Calculations with PBE+D3(BJ) in the unnamed code show at which isotropic strain the band gap of WSe2 (P6_3/mmc) comes to 0.71 eV, within 0.01 eV. The calculations can be done at -3, -2.4, -1.8, -1.2, -0.6 and 0 % only.

At 0 %, the first run yields 0.87 eV. The search started from an extreme setting. That run gave a value that was too high. All remaining settings therefore lie on one side. The next choice was −1.8 %, which gave 0.76 eV. By a linear estimate from the last two runs, the target lies near −2.62 %. The closest setting is −2.4 %. Its result is 0.71 eV. The result lies within the tolerance. No further runs are needed.